Which strain along [001] under uniaxial stress brings the volume per atom of Ti2Ta2NbVC6 (Amm2) to a set value?

At which strain along [001] under uniaxial stress does the volume per atom of Ti2Ta2NbVC6 (Amm2) reach 10.511 Å³, within 0.008 Å³? You answer this with CHGNet 0.3.0 calculations in the chgnet package. For this task, you pick your runs from -4.5, -3, -1.5 and 0 % and from nothing else.

The search begins at 0 %, which gives 10.682 Å³. The current value is too high. From physics we know that stretching a crystal usually gives it more volume, so -3 % is the sensible next choice. It yields 10.579 Å³. From a linear estimate, the target lies at about -5.0 %. You run the nearest setting, -4.5 %, which gives 10.512 Å³. That meets the target within the tolerance. The search ends here, after three runs.